Calculations with MACE-MPA-0 in MACE are used to find the biaxial strain in the (001) plane at which BaPb (Cmcm) attains a density of 6.88 g/cm³, to within 0.02 g/cm³. Calculations are available only at the settings -1.6, -0.8, 0, +0.8 and +1.6 %.

The first run, at −0.8 %, gives 6.79 g/cm³. It is known that stretching a crystal usually lowers its density. As the result so far is too low, the search moves to −1.6 %, where the value is 6.88 g/cm³. This satisfies the tolerance, which concludes the search.